Which strain along [0001] under uniaxial stress gives Co2RuSi6 (P-3m1) a volume per atom of 13.731 Å³, within 0.010 Å³? Runs with MACE-MPA-0 in MACE settle it. No setting other than -3, -1.5, 0, +1.5 and +3 % can be run.

The first run, at 0 %, gives 13.686 Å³. The value so far is too low. Since stretching a crystal usually gives it more volume, the next setting is +3 %, which gives 13.782 Å³. A straight line through the last two results points to roughly +1.4 %. We take +1.5 %, the nearest setting available, and get 13.736 Å³. The result is close enough to 13.731 Å³, and the search ends here.